Screening films with (110) faces that contain chlorine by surface energy

Of 8 films with (110) faces that contain chlorine, I want the one whose surface energy is 0.044 J/m², within 0.010 J/m². Calculations with MACE-MPA-0 in MACE are done for one candidate at a time.

Earlier calculations already give the mean nearest-neighbour distance for every candidate. These values are collected in the following table.

```
candidate      crystal structure    film  mean nearest-neighbour distance (Å)
NaCl(110)              rock salt  21.8 Å                               2.8181
K6BrCl5(110)                P2/m   3.9 Å                               2.9131
Li2BrCl(110)              P4/mmm  10.7 Å                               2.5582
CsKSnCl6(110)              F-43m  11.1 Å                               2.6977
Li3ICl2(110)              I4/mmm  13.7 Å                               2.5434
Cs2PbCl6(110)              Fm-3m  11.5 Å                               2.8339
Cs4TlCl5(110)                 I4  15.1 Å                               3.3090
ThCl4(110)              I4_1/amd  11.9 Å                               2.7081
```

Among films with (110) faces that contain chlorine, the mean nearest-neighbour distance and the surface energy have mostly risen together in earlier results: where the mean nearest-neighbour distance is larger, the surface energy is usually higher. The search uses this as a guide.

The first candidate is NaCl(110), and its surface energy comes out as 0.358 J/m².

Since the value is too high, a smaller mean nearest-neighbour distance is needed. Li3ICl2(110) has 2.5434 Å and gives 0.037 J/m².

The search is complete after two runs, since this crystal is the one that was looked for.